Finding the pressure that gives W2SeS3 (P3m1) a chosen lattice parameter a

At which pressure does the lattice parameter a of W2SeS3 (P3m1) come to 3.158 Å, within 0.002 Å? This is answered with PET-OMat-S+D3(BJ) in UPET. Values can be obtained at 0, 1.5, 3 and 4.5 GPa, but not in between.

At 0 GPa, the first run gives 3.183 Å. So far the value is too high. It is known that pressure usually shortens the lattice parameters. The search therefore moves to 3 GPa, which gives 3.157 Å.

That is within the tolerance, so no further run is needed. Interpolation between the runs puts the exact value of 3.158 Å at about 2.88 GPa.